**Tuning the density of CoSi2 (fluorite) by means of the share of Co replaced by Ru**

For CoSi2 (fluorite), we look for the share of Co replaced by Ru giving a density of 5.64 g/cm³, accepting results within 0.04 g/cm³. The calculations use LDA in the unnamed plane-wave code. The workflow supports runs at the following settings only: 0, 25, 50, 75 and 100 %.

The search begins with a run at 100 %. The result is 5.96 g/cm³.

The first run used a setting at the end of the available range, and its result was too high. Only settings on one side therefore remain, and the next to try is 50 %, which gives 5.67 g/cm³. The result is close enough to 5.64 g/cm³, and the search stops here after two runs.